Among 8 crystals that contain cobalt, one with a shear modulus of 71 GPa, within 1 GPa, was sought. The shear modulus was calculated for one candidate at a time with LAMMPS 22 Jul 2025 at the EAM level.

The candidates are listed below together with their mean nearest-neighbour distance, taken from earlier calculations.

```
candidate    structure  mean nearest-neighbour distance (Å)
Co4NiCu2Pt        P2/m                                 2.51
TiCo4W           P-6m2                                 2.50
Fe3Co2Pt7        P-4m2                                 2.63
Fe9CoPd2        P4/mmm                                 2.49
Co3Ni3Pd            R3                                 2.50
Co5Ni2Pt3         P3m1                                 2.52
Fe2Co2Ni3Pt       Pmm2                                 2.51
Al2CoPd6            Cm                                 2.71
```

Since, for crystals that contain cobalt, a larger mean nearest-neighbour distance has mostly been accompanied by a lower shear modulus in earlier results, candidates are chosen with this in view.

Al2CoPd6 was calculated first, yielding a shear modulus of 47 GPa. A result below the target was obtained, so Fe9CoPd2 was selected, having a smaller mean nearest-neighbour distance of 2.49 Å. The calculation gave 71 GPa. This crystal is therefore the one that was sought, and the search is ended.